Using UPET 0.3.1 with PET-OMat-S, we screen 13 crystals that contain hafnium one by one for a bulk modulus of 134.69 GPa within 6.00 GPa. Each candidate's mean nearest-neighbour distance, taken from earlier calculations, is listed in the table.

```
candidate           mean nearest-neighbour distance (Å)
HfSi3C4 (P3m1)                                   1.9338
Hf2VC3 (C2/m)                                    2.1909
HfNbMo2C2 (P3m1)                                 2.1630
ZrHfNb2N4 (Pmm2)                                 2.2461
HfCo2WSi2 (Pmc2_1)                               2.3911
ZrHfCN (P4/mmm)                                  2.3099
Hf3NbC4 (R-3m)                                   2.2971
HfMnSi2 (Pmn2_1)                                 2.4667
Hf2Sn2Te3Se4S (P1)                               2.5669
HfNiSi4 (R-3m)                                   2.3938
Hf3W5N8 (Pmm2)                                   2.1792
Hf4In2CN (P-3m1)                                 2.4731
BaSrHf2O6 (P4/mmm)                               2.2557
```

Guided by earlier results, in which crystals that contain hafnium with a larger mean nearest-neighbour distance mostly show a lower bulk modulus, the search proceeds accordingly.

For HfSi3C4, the first candidate, the bulk modulus is 178.54 GPa. Since the value lies above the target, we turn to HfNbMo2C2, whose mean nearest-neighbour distance is larger at 2.1630 Å. It gives 212.99 GPa. The result of HfNbMo2C2 moved away from the target, against the rule of thumb, so the mean nearest-neighbour distance is not all that counts. The search continues. Since the value lies above the target, we turn to ZrHfCN, whose mean nearest-neighbour distance is larger at 2.3099 Å. It gives 237.66 GPa. Against the rule of thumb, the value for ZrHfCN moved away from the target. The mean nearest-neighbour distance is therefore only a partial guide, and the search proceeds. Since the value lies above the target, we turn to Hf4In2CN, whose mean nearest-neighbour distance is larger at 2.4731 Å. It gives 132.99 GPa. The search stops here: this is the crystal sought.